# Selection of films that contain germanium by work function

Question: which of 11 films that contain germanium has a work function of 4.591 eV, within 0.030 eV? Method: PBE in Quantum ESPRESSO 7.5, one candidate per run.

Below is the mean nearest-neighbour distance for every candidate. These values were calculated earlier.

| candidate | crystal structure | film | mean nearest-neighbour distance (Å) |
|---|---|---|---|
| VMoGe4(010) | P2_1/m | 3.4 Å | 2.5317 |
| NiGe(100) | Pnma | 8.1 Å | 2.3787 |
| NiPtGe2(100) | Pmn2_1 | 7.3 Å | 2.4115 |
| Pd2Pt4Ge3(010) | Amm2 | 5.8 Å | 2.5077 |
| NiIrGe2(100) | Pmn2_1 | 5.4 Å | 2.4053 |
| RbRu2Ge2(010) | Fddd | 10.6 Å | 2.5884 |
| Ge4Cl(0001) | – | 13 Å, H-capped, Cl at the surface | 2.3632 |
| TiPdGe(10-10) | P-62m | 3.8 Å | 2.5740 |
| PdGe(001) | Pnma | 12.7 Å | 2.5226 |
| SnGeSiC(11-20) | P3m1 | 5.6 Å | 2.0590 |
| SiGe2Pb3(11-20) | P3m1 | 6.8 Å | 2.7078 |

For films that contain germanium, the work function mostly falls as the mean nearest-neighbour distance rises. Earlier results show this. The choice of the next candidate follows it.

The search starts with NiIrGe2(100). The result is 4.644 eV. The result is above the target. The next candidate should have a larger mean nearest-neighbour distance. NiPtGe2(100), at 2.4115 Å, gives 4.618 eV. The target is met by NiPtGe2(100), whose value is 4.618 eV.